The question is at which share of O replaced by N the distance to the site's neighbours of KLaTi2O6 (P4/mmm) reaches 1.9033 Å, within 0.0020 Å. We answer it with PBEsol calculations in VASP. The available runs are at 0, 4.17, 8.33 and 16.67 % only.

The first calculation is at 16.67 %, and it gives 1.9454 Å.
The first run used an end of the available range and gave a value above the target. Only settings on one side remain, so 8.33 % is run next. It gives 1.9399 Å.
That step went the right way but not far enough, so we go on to 4.17 %. It gives 1.9231 Å.
Right direction, too short a step. At 0 %, further on, we get 1.9031 Å.
The result matches 1.9033 Å within the tolerance, which ends the search after four runs.